This workflow searches 11 crystals of space group P3m1 for one whose transverse speed of sound equals 2.1 km/s to within 0.2 km/s, calculating candidates one after another with LDA in SIESTA 5.4.2.

As a starting point, the workflow draws on earlier calculations of the volume per atom, listed here for every candidate.

| candidate | volume per atom (Å³) |
|---|---|
| B2PN | 8.582 |
| MgSiN2 | 10.687 |
| MgCdHgSe3 | 27.180 |
| MgCdHgTe3 | 33.248 |
| Hg2TeS | 28.993 |
| MgZnPI | 26.447 |
| MgCdHgS3 | 23.726 |
| Zn3TeS2 | 21.142 |
| MgGeN2 | 11.896 |
| Cd2HgSeS2 | 25.354 |
| SiSn | 26.535 |

Among crystals of space group P3m1, earlier results show that those with a larger volume per atom mostly have a lower transverse speed of sound. This guides the choice of the next candidate.

The search starts with MgSiN2, and the calculation gives 5.2 km/s. This is too high, so the next candidate should have a larger volume per atom. The choice is MgCdHgS3, whose volume per atom is 23.726 Å³, and it gives 1.8 km/s. The linear estimate from the last two results is a volume per atom of about 22.575 Å³. Among those left, Zn3TeS2 lies closest (21.142 Å³) and gives 2.4 km/s. With the results in hand, the search comes to an end without a crystal that fits. Both the guiding rule and the values so far indicate a volume per atom between 21.142 Å³ and 23.726 Å³ for the wanted crystal, but the untried candidates all fall outside that range. The best approach to 2.1 km/s was Zn3TeS2's, at 2.4 km/s.